We determine, with r2SCAN in VASP, the share of Cd replaced by Hg at which Cd4Te3Se (Cm) attains a formation energy of -0.19 eV/atom to within 0.02 eV/atom. The accessible settings are restricted to 0, 25, 50, 75 and 100 %.

Starting at 0 % gives -0.60 eV/atom.

Since the first run used an end setting and fell short, the remaining candidates lie on one side only. The next run, at 50 %, gives -0.39 eV/atom.

From a straight line through the last two points, the target lies near 98 %. The run at 100 %, closest to it, yields -0.19 eV/atom.

This is within tolerance of the target, and no further runs are needed.